The question is at which share of Se replaced by S the formation energy of AlAgSe2 (I-42d) reaches −0.6524 eV/atom, within 0.0100 eV/atom. I answer it with PBEsol calculations in GPAW. My runs are limited to 0, 25, 50, 75 and 100 %.

A first calculation at 0 % yields −0.5668 eV/atom. The first run was at the end of the setting range, and its value was too high. With only one direction left, I moved to 25 %, which gave −0.6130 eV/atom.

A linear estimate from the last two points puts the target near 46 %. I ran the closest setting, 50 %, and got −0.6590 eV/atom. This is close enough to the target of −0.6524 eV/atom, and the search ends after three runs.

The complete run log, in order of execution, is as follows.

| share replaced (%) | formation energy (eV/atom) |
|---|---|
| 0 | −0.5668 |
| 25 | −0.6130 |
| 50 | −0.6590 |